Our question: among 10 crystals that contain caesium, which one has an elastic constant C44 of 8.8 GPa, to within 0.4 GPa? Each candidate is calculated separately with PBE in GPAW.

Here is the mean nearest-neighbour distance for each candidate, as found in earlier calculations.

\begin{tabular}{lr}
\hline
candidate & mean nearest-neighbour distance (Å) \\
\hline
CsLiBrCl (P4/nmm) & 2.73 \\
Cs2InAgBr6 (Fm-3m) & 2.99 \\
Cs2RbGaF6 (Fm-3m) & 2.30 \\
Cs2NaGaF6 (Fm-3m) & 2.25 \\
CsInI2 (P-3m1) & 3.66 \\
Cs2KGaF6 (Fm-3m) & 2.28 \\
CsSnICl2 (P4/mmm) & 3.12 \\
CsRbI2 (R-3m) & 3.80 \\
CsRbAu2 (Heusler) & 3.72 \\
Cs2HI (P4/mbm) & 3.32 \\
\hline
\end{tabular}

When we look at earlier results for crystals that contain caesium, a larger mean nearest-neighbour distance tends to go with a lower elastic constant C44. That gives us a sensible way to choose.

Starting with CsSnICl2, we get an elastic constant C44 of 4.1 GPa. To bring the value up toward the target, we try CsLiBrCl, with a smaller mean nearest-neighbour distance of 2.73 Å. The result is 5.0 GPa. The result is below the target. Following the rule of thumb, we move to a smaller mean nearest-neighbour distance and choose Cs2RbGaF6 (2.30 Å), which gives 8.8 GPa. This crystal matches the target closely enough, and the search is complete.